Suppose we need the bulk modulus of NaInSe2 (R-3m) to be 33 GPa, to within 1 GPa. At which biaxial strain in the (0001) plane does that happen? Calculations with PBEsol in Quantum ESPRESSO 7.5 can tell us. Keep in mind that runs can only be done at the following settings: 0, +1.2, +2.4 and +3.6 %.

Starting at +2.4 %, the result is 36 GPa. Too high so far. One run is not enough to tell the direction, so the next calculation is at +3.6 %, giving 33 GPa. Here the result matches the target of 33 GPa within the tolerance, and the search ends.